Which of 8 crystals of three elements has a longitudinal speed of sound of 4.53 km/s, within 0.08 km/s? We calculate the longitudinal speed of sound for one candidate at a time with PET-OMat-S in UPET.

The following table gives the known mean atomic mass for each candidate.

| candidate | structure | mean atomic mass (u) |
|---|---|---|
| Fe3Co3Ni2 | P2/m | 57.7 |
| Co2NiIr | P-6m2 | 92.2 |
| TiPdGe | half-Heusler | 75.6 |
| CdHg5S6 | P31m | 109.0 |
| LiCo3C | Pm-3m | 39.1 |
| Pd2Pt4Ge3 | Amm2 | 134.6 |
| MgHgSe2 | P3m1 | 95.7 |
| Hf4CN | Cmmm | 123.3 |

Among crystals of three elements, a higher mean atomic mass has mostly gone with a lower longitudinal speed of sound in earlier results. The search uses this to choose candidates.

We start with Fe3Co3Ni2 and obtain a longitudinal speed of sound of 5.44 km/s. The result exceeds the target. We pick a crystal with a higher mean atomic mass, TiPdGe at 75.6 u, and obtain 5.41 km/s. The value is too high. MgHgSe2, with a higher mean atomic mass of 95.7 u, comes next and gives 3.39 km/s. A straight line through the last two results puts the target at a mean atomic mass of about 84.4 u. Of those left, Co2NiIr comes nearest (92.2 u), and it gives 5.20 km/s. The search ends without a match. Based on the results so far and the search rule, the wanted crystal should have a mean atomic mass between 92.2 u and 95.7 u, but none of the untried candidates falls in that range. The closest result came from Co2NiIr, with 5.20 km/s.